This workflow looks for the biaxial strain in the (001) plane that brings the volume per atom of MgO2 (Pa-3) to 9.05 Å³, allowing a deviation of 0.03 Å³, and answers the question with PBEsol calculations in VASP. Calculations are limited to a fixed set of settings, namely -4.5, -3, -1.5 and 0 %.

A first calculation at 0 % yields 9.43 Å³. The value obtained so far is too high. Because stretching a crystal usually gives it more volume, the search moves to -1.5 %, which gives 9.23 Å³. The linear estimate from the last two runs is about -2.9 %. Taking the nearest available setting, -3 %, the calculation gives 9.04 Å³. Since the result falls inside the tolerance, the search is complete after three runs.